This page records a search among 12 single layers for an electron affinity of 3.63 eV (tolerance 0.05 eV). Calculations were done one by one with PBE0@PBE in GPAW 26.7.0. The crystal structures were relaxed with PBE+D3(BJ) before these calculations. From earlier calculations I have the band gap for every candidate:

```
candidate   band gap (eV)
InSe                 3.01
GeP                  2.98
SiGeP2               3.10
Ga5In3Se8            3.19
NaGeI3               4.37
InTe                 2.87
AlGaCl6              6.11
Sb2S3                2.44
P2S3                 3.95
As2Se3               1.89
InS                  3.41
ZrHf2Se4S2           2.04
```

Among single layers, a larger band gap has mostly gone with a smaller electron affinity in earlier results, so I let that guide which candidate to try. I began with As2Se3 and got 3.87 eV. To bring the value down I chose Sb2S3, with a larger band gap (2.44 eV). It gives 3.63 eV. This is the crystal I was looking for, so the search ends here.